The aim of this search is to find the biaxial strain in the (001) plane at which the minimum optical phonon frequency of Mg2Pb (antifluorite) reaches 166.6 cm⁻¹, within 0.5 cm⁻¹. Each run is a PET-OMat-S calculation in UPET 0.3.1. The set of settings for which runs can be carried out is fixed to -1.5, -0.75, 0, +0.75 and +1.5 %.

Starting at +0.75 %, the calculation returns 158.4 cm⁻¹.

The value so far is too low, but one run gives no direction. A second run at -0.75 % gives 163.7 cm⁻¹.

A straight line through the last two runs reaches the target at about -1.57 %. The nearest available setting is -1.5 %, which gives 166.8 cm⁻¹.

This result is within the tolerance, so the search ends here.